## Setting biaxial strain in the (001) plane for a target volume per atom in Sn4PbTe4Se (I4/mmm)

Which biaxial strain in the (001) plane gives Sn4PbTe4Se (I4/mmm) a volume per atom of 31.7 Å³? The tolerance is 0.1 Å³. Runs with PBEsol in VASP settle this. Each run must use one of the settings -1, 0, +1 and +2 %.

Run one is at 0 %. It gives 30.5 Å³.
The value so far is too low. It is known that stretching a crystal usually gives it more volume. The next setting is chosen on the side this points to. That setting is +1 %. It gives 31.1 Å³.
A straight line through the last two runs reaches the target at about +2.0 %. The nearest available setting is +2 %. It gives 31.7 Å³.
The tolerance is met. The search is complete after three runs.